We search 11 crystals of space group P3m1 for a Debye temperature of 638.20 K, within 20.00 K, calculating one candidate at a time with MACE-MPA-0 in MACE. Earlier calculations give the volume per atom of each candidate:

| candidate | volume per atom (Å³) |
|---|---|
| NbSi3C4 | 11.59 |
| Mg3HgTe2S2 | 29.36 |
| GaIn2As2P | 26.72 |
| NiRu2SiGe2 | 13.21 |
| Ni2Ir3RuSi3 | 14.43 |
| InBP2 | 18.29 |
| ZnCdHgS3 | 24.47 |
| TiMoCN | 10.17 |
| AlGa2N3 | 11.35 |
| In3SbAs2 | 31.88 |
| FeCoPd | 13.09 |

Previous work on crystals of space group P3m1 shows that their volumes per atom and Debye temperatures mostly move in opposite directions, which guides the selection.

The calculation for In3SbAs2, the first candidate, gives 193.29 K. To raise the result, we choose Ni2Ir3RuSi3, whose volume per atom of 14.43 Å³ is smaller. The calculation gives 250.76 K. Since the value falls short of the target, TiMoCN follows, with a smaller volume per atom of 10.17 Å³. It yields 630.65 K. This result lies within the tolerance, which identifies the crystal being searched for.